In-plane Young's modulus of Ga2TeSe (single layer) as a function of share of Te replaced by S

The question addressed here is which share of Te replaced by S gives Ga2TeSe (single layer) an in-plane Young's modulus of 68.86 N/m, with a tolerance of 0.80 N/m. The answer is obtained from PBE calculations in GPAW. Calculations are available only at the following settings: 0, 33.3, 66.7 and 100 %.

An initial calculation at 33.3 % yields 62.56 N/m. As the value is too low and its dependence on the setting is not yet known, the next run is made at 66.7 %, with the result 66.46 N/m. A straight line through the last two runs reaches the target at about 87 %. The nearest available setting is 100 %, which gives 70.65 N/m. Since 66.7 % and 100 % are neighbours and their results fall on either side of 68.86 N/m without meeting the tolerance, no further setting remains to be tried. Of the two, 100 % comes closest, with 70.65 N/m. Interpolating linearly gives an estimate of about 86 %.